This search goes through 11 films that contain molybdenum looking for a surface energy of 3.00 J/m² (tolerance 0.10 J/m²). Each candidate is calculated on its own, using PBEsol in the unnamed code.

Earlier calculations give the mean nearest-neighbour distance for all candidates, collected in this table.

| candidate | crystal structure | film | mean nearest-neighbour distance (Å) |
|---|---|---|---|
| TiMo8(100) | I4/mmm | 9.4 Å | 2.5999 |
| RuMo(11-20) | WC type | 4.1 Å | 2.5158 |
| NaMoO2(11-20) | R-3m | 8.5 Å | 2.0974 |
| BaMoO4(001) | I4_1/a | 6.3 Å | 1.9192 |
| TiMoN2(10-10) | P-3m1 | 7.4 Å | 2.0671 |
| HfMoCN(11-20) | P3m1 | 5.9 Å | 2.0668 |
| Pd4Mo(10-11) | R-3m | 9.5 Å | 2.6559 |
| TaWMo3(010) | Cm | 6.7 Å | 2.6656 |
| Ba2MoO4(001) | I4/mmm | 6.7 Å | 2.2383 |
| MoPbO4(001) | I4_1/a | 9.0 Å | 1.8999 |
| TiNb2Mo3(110) | P4/mmm | 9.0 Å | 2.6610 |

Earlier results for films that contain molybdenum show that those with a larger mean nearest-neighbour distance mostly have a higher surface energy, which helps pick the next candidate.

Run 1 is HfMoCN(11-20), and the surface energy comes out as 2.88 J/m². Below target. Next is NaMoO2(11-20), with a larger mean nearest-neighbour distance (2.0974 Å). Result: 1.26 J/m². The result for NaMoO2(11-20) goes against the guide, so there is more at play than mean nearest-neighbour distance. We keep going. To raise the result, we pick RuMo(11-20), whose mean nearest-neighbour distance is larger at 2.5158 Å. The calculation gives 3.01 J/m². This one fits 3.00 J/m² within the tolerance, so the search ends here after three runs.